Among 13 crystals that contain molybdenum, the aim is to find one with a density of states near the Fermi level of 0.379 states/eV per atom, within 0.020 states/eV per atom, calculating one candidate at a time with PBE in GPAW. Earlier calculations give the mean nearest-neighbour distance of each candidate, as listed below.

| candidate | mean nearest-neighbour distance (Å) |
|---|---|
| ZrMoSi (Fmmm) | 2.6375 |
| ZrPd6Mo (Pmm2) | 2.7394 |
| TiRu4Mo3 (Cmmm) | 2.6023 |
| HfMoCN (R3m) | 2.2037 |
| MoSnO4 (Cmmm) | 2.0460 |
| CuAgIrMo (P3m1) | 2.6945 |
| W3Mo2 (C2/m) | 2.7463 |
| Rh3Mo (P6_3/mmc) | 2.7016 |
| Nb2W2Mo (C2/m) | 2.7680 |
| WMoSi2Ge2 (C2/m) | 2.6507 |
| Ir3Mo (P-6m2) | 2.7171 |
| MoC (NiAs type) | 2.2053 |
| AlMoC2 (P-6m2) | 2.0204 |

The choice of the next candidate draws on earlier results for crystals that contain molybdenum: there, a larger mean nearest-neighbour distance mostly accompanies a higher density of states near the Fermi level.

1. The first candidate is Ir3Mo, with a density of states near the Fermi level of 0.889 states/eV per atom.
2. To bring the value down, the next candidate is AlMoC2, whose mean nearest-neighbour distance is smaller at 2.0204 Å. The result is 0.240 states/eV per atom.
3. Drawing a straight line through the last two results places the target near a mean nearest-neighbour distance of 2.1696 Å. The closest remaining candidate is HfMoCN, with 2.2037 Å, which yields 0.397 states/eV per atom.

Since the result is close enough to the target of 0.379 states/eV per atom, this is the crystal sought, found after three runs.